## Control of the band gap of Rb2S (antifluorite) through the thickness of a film with (111) faces

The question here is at which thickness of a film with (111) faces the band gap of Rb2S (antifluorite) reaches 2.65 eV, within 0.01 eV. I answered it with HSE06@PBE calculations in GPAW. The geometry of each crystal comes from a prior relaxation with r2SCAN. I could run the calculations only at the following settings: 4.5, 9, 13.6 and 18.1 Å.

A first run at 18.1 Å resulted in 2.68 eV.

Since the first result, taken at the outermost setting, was too high, only one direction was left to explore. The next run used 9 Å and returned 2.63 eV.

Since the target falls between the values at 9 Å and 18.1 Å, the next run was at 13.6 Å, between the two. The result was 2.65 eV.

This is within the tolerance, so the search ended there after three runs.

All of the calculations discussed above are summarised in the following table in order of execution.

| thickness (Å) | band gap (eV) |
|---|---|
| 18.1 | 2.68 |
| 9 | 2.63 |
| 13.6 | 2.65 |